**Choosing among films with (11-20) faces to match a set electron affinity**

Using PBEsol in SIESTA, we look through 10 films with (11-20) faces one by one for an electron affinity of 3.50 eV, within 0.05 eV. Before these calculations, all structures had been relaxed using PBE. Earlier calculations give the following band gaps for the candidates.

| candidate | crystal structure | film | band gap (eV) |
|---|---|---|---|
| ZnSiN2(11-20) | P3m1 | 13.8 Å | 0.906 |
| ZnCdSeS(11-20) | P3m1 | 8.2 Å | 1.964 |
| Ge2SnTe2Se(11-20) | P3m1 | 6.3 Å | 0.659 |
| Mg4TeSe3(11-20) | R3m | 10.8 Å | 2.223 |
| Al2PN(11-20) | R3m | 5.2 Å | 0.712 |
| Mg2SeS(11-20) | P3m1 | 4.1 Å | 3.037 |
| GaInAsP(11-20) | R3m | 4.1 Å | 1.796 |
| YAl2InN4(11-20) | P3m1 | 8.5 Å | 1.375 |
| MgScGaO4(11-20) | R3m | 6.7 Å | 3.130 |
| Ga3AlAs4(11-20) | P3m1 | 4.1 Å | 1.883 |

In earlier work on films with (11-20) faces, the electron affinity has generally been smaller where the band gap is larger, so we pick candidates with that in mind. For ZnSiN2(11-20), the first candidate, the calculated electron affinity is 4.05 eV. The result is too high. Choosing a larger band gap, we take GaInAsP(11-20), whose band gap is 1.796 eV, and get 3.49 eV. That matches the target of 3.50 eV, and the search stops after two runs.